The lattice parameter c of PbSe2 (I4/mcm) as a function of share of Se replaced by S: work so far

For PbSe2 (I4/mcm), the task is to tune the share of Se replaced by S until the lattice parameter c is 7.717 Å, within 0.010 Å. Each setting is calculated with r2SCAN in the unnamed code. The available settings are 0, 25, 50, 75 and 100 %, and any answer must come from this list.

The first run, at 25 %, gives 7.742 Å. That is too high, and one run does not tell us which way to go, so we made a second run at 75 %. It gives 7.617 Å. The target is now bracketed by 25 % and 75 %. A run at 50 %, in between, gives 7.678 Å. The search ends without a match. The target, 7.717 Å, falls between the results for the neighbouring settings 25 % and 50 %, and both lie outside the tolerance. We report 25 %, with 7.742 Å, as the closest. A linear interpolation suggests the target would be reached at about 35 %.